Which of 10 crystals that contain zinc has a minimum direct gap of 3.93 eV, within 0.10 eV? The minimum direct gap is calculated with WC in SIESTA 5.4.2 for one candidate at a time. The crystal structures had been relaxed beforehand with r2SCAN. For all candidates, the mean atomic mass is known beforehand. It is listed below.

```
candidate           mean atomic mass (u)
ZnSnAsP (Cc)                       72.50
Ba3Ta2ZnO9 (P-3m1)                 65.55
MgZn2CdS4 (P3m1)                   49.46
Zn6Te3Se2S (P3m1)                  80.42
MgZnO2 (I4_1/amd)                  30.42
Mg4ZnO5 (C2/m)                     24.26
MgZnO2 (Pmc2_1)                    30.42
ZnIn4P4S (R3m)                     68.06
MgZn4Te5 (R3m)                     92.38
CaZnO2 (I4_1/amd)                  34.36
```

Previous results for crystals that contain zinc show mean atomic mass and minimum direct gap mostly moving in opposite directions, those with a higher mean atomic mass having a smaller minimum direct gap. This guides the selection.

For MgZn4Te5, the first candidate, the calculated minimum direct gap is 1.35 eV. The value falls short of the target, so the search moves to a lower mean atomic mass, taking CaZnO2 (34.36 u). Its result is 3.01 eV. To raise the value, a crystal with a lower mean atomic mass is needed. Mg4ZnO5, with 24.26 u, gives 3.98 eV. It is thus the crystal that was looked for.